The question is at which share of Pd replaced by Pt the mean nearest-neighbour distance of PdTe2 (CdI2 type) reaches 2.7116 Å, to within 0.0005 Å. We answer it by calculation with PET-OMAD-S in UPET. The calculations are limited to a fixed set of settings, namely 0, 33.3, 66.7 and 100 %, and no values in between are available.

The first run, at 66.7 %, gives 2.7049 Å. The result lies below the target, and one run alone does not tell us the direction. At 33.3 % we get 2.7069 Å. The step helped but fell short, so we push on to 0 %, which yields 2.7115 Å. The run at 0 % gives 2.7115 Å, close enough to 2.7116 Å, and the search ends after three runs.